## Fermi velocity across crystals of space group Pmmm that contain silicon: looking for a match to the target

Using PBE in VASP, the Fermi velocity was calculated for one candidate at a time, to find which of 16 crystals of space group Pmmm that contain silicon reaches 3.6 ×10⁵ m/s, within 0.1 ×10⁵ m/s.

The candidates are listed below together with their mean atomic mass, which was already available.

| candidate | mean atomic mass (u) |
|---|---|
| ZrTiSi2 | 49 |
| Ti2ZnSi | 47 |
| HfTaSi2 | 104 |
| HfNbSiGe | 93 |
| ZrMoSi2 | 61 |
| VCoSi2 | 42 |
| NbCoSi2 | 52 |
| W2SiGe | 117 |
| Zr2SiGe | 71 |
| ZrNbSi2 | 60 |
| NbVSi2 | 50 |
| TiVSi2 | 39 |
| ZrWSi2 | 83 |
| TaCoSi2 | 74 |
| HfWSiGe | 116 |
| TaNbSiGe | 94 |

For crystals of space group Pmmm that contain silicon, previous calculations suggest a simple rule: where the mean atomic mass is higher, the Fermi velocity is mostly higher. The next candidate is picked accordingly.

The first candidate is W2SiGe, whose Fermi velocity comes out at 6.3 ×10⁵ m/s. Above the target, so the search turns to a lower mean atomic mass. For ZrMoSi2, with a mean atomic mass of 61 u, the result is 5.0 ×10⁵ m/s. That is too high, so a crystal with a lower mean atomic mass comes next: TiVSi2, with a mean atomic mass of 39 u. It gives 3.6 ×10⁵ m/s. That matches the target of 3.6 ×10⁵ m/s, and the search ends with this crystal.